To identify which of 10 crystals that contain bismuth has an elastic constant C44 of 11 GPa within 2 GPa, we calculate the candidates one at a time with SevenNet-l3i5 in SevenNet 0.13.0.

Earlier calculations report the volume per atom of all candidates, and the table below summarises these values.

```
candidate,structure,volume per atom (Å³)
CdBiO3,R3,15.149
LuGa2BiO6,P-3m1,12.982
NbCu2BiO6,R-3,13.067
Na2Pb6BiSbO12,R-3,16.235
GaInBiAs,P3m1,31.958
ScTiRuBiO6,R3,12.467
TiAlBi2O6,P4/mmm,11.634
AlGaBi2,P3m1,33.454
HgBiO2,P6_3/mmc,20.298
Ti6BiSb,P-6m2,18.251
```

We rely on earlier results for crystals that contain bismuth, in which a larger volume per atom mostly accompanies a lower elastic constant C44, to select among the candidates.

Starting with TiAlBi2O6, we find an elastic constant C44 of 61 GPa. This is too high, so we turn to a crystal with a larger volume per atom: GaInBiAs, with 31.958 Å³, gives 12 GPa. This crystal meets the requirement, and no further candidates need checking.